### Picking a crystal from crystals of space group P4/mmm by its mean nearest-neighbour distance

Which of these 10 crystals of space group P4/mmm has a mean nearest-neighbour distance of 2.2811 Å, within 0.0050 Å? I calculated the mean nearest-neighbour distance with optB88-vdW+U in VASP 6.6.1, one candidate at a time. For each candidate the mean atomic mass is already known and given here.

| candidate | mean atomic mass (u) |
|---|---|
| KSrHf2O6 | 58 |
| Sr2TiSnO6 | 44 |
| CeSnO4 | 54 |
| Ba2SnPbO6 | 70 |
| KSrZr2O6 | 41 |
| Sr2ZrSnO6 | 48 |
| Ba2HfPbO6 | 76 |
| Sr2NbSnO6 | 48 |
| KSrNb2O6 | 41 |
| KSrTi2O6 | 32 |

For crystals of space group P4/mmm, earlier results point to a pattern: a higher mean atomic mass usually comes with a larger mean nearest-neighbour distance. That is what I went by here. I began with KSrHf2O6 and got 2.2359 Å. Since the result is below the target, I picked Ba2SnPbO6, with a higher mean atomic mass of 70 u. Its result is 2.2780 Å. This crystal fits the target within the tolerance, and I stopped the search after two runs.